At which pressure does the lattice parameter a of Al2GaBN4 (Pm) come to 4.808 Å, within 0.004 Å? Calculations with r2SCAN in the unnamed code are used to answer this. Calculations are available only at the following settings: 0, 3, 6 and 12 GPa.

The first run, at 0 GPa, gives 4.820 Å. It is known that pressure usually shortens the lattice parameters. As the value was too high, the search moved to 6 GPa, and the result was 4.781 Å. A straight line through the last two runs reaches the target at about 1.8 GPa. The nearest available setting is 3 GPa, which gives 4.800 Å. The search ends without a match. The settings 0 GPa and 3 GPa are adjacent, and their results bracket the target of 4.808 Å, yet both fall outside the tolerance. The closest result, 4.800 Å, belongs to 3 GPa. A straight line between the two results meets the target at approximately 1.8 GPa.